## Searching crystals of space group P3m1 that contain tin for a target transverse speed of sound

The aim was to find, among 12 crystals of space group P3m1 that contain tin, a crystal whose transverse speed of sound equals 3.76 km/s to within 0.08 km/s. Each candidate was calculated in turn using PBEsol in the unnamed code. For reference, the previously calculated mean nearest-neighbour distance of each candidate is given in the table.

| candidate | mean nearest-neighbour distance (Å) |
|---|---|
| Si5Sn | 2.383 |
| Si2Ge3Sn | 2.431 |
| InAuPd2Sn | 2.676 |
| Ge11Sn | 2.477 |
| GeSn2Se2S | 2.792 |
| AuPdSnSb | 2.752 |
| AgPdSnSb | 2.735 |
| Si11Sn | 2.365 |
| CuAuPdSn2 | 2.632 |
| Si2Ge2SnC | 2.189 |
| Si3Sn | 2.416 |
| GeSn2C | 2.342 |

Earlier data for crystals of space group P3m1 that contain tin suggest that the mean nearest-neighbour distance and the transverse speed of sound vary in opposite directions: where the mean nearest-neighbour distance is larger, the transverse speed of sound is mostly lower. The choice of candidates followed this pattern. The first candidate, Si11Sn, gave a transverse speed of sound of 4.17 km/s. The result lies above the target. The next candidate, Si2Ge3Sn, has a larger mean nearest-neighbour distance (2.431 Å) and gave 3.06 km/s. Fitting a straight line to the last two results suggests a mean nearest-neighbour distance of roughly 2.389 Å. Si5Sn, at 2.383 Å, is the closest of the candidates left and gave 3.77 km/s. As the value lies within the tolerance, this is the crystal sought, found after three runs.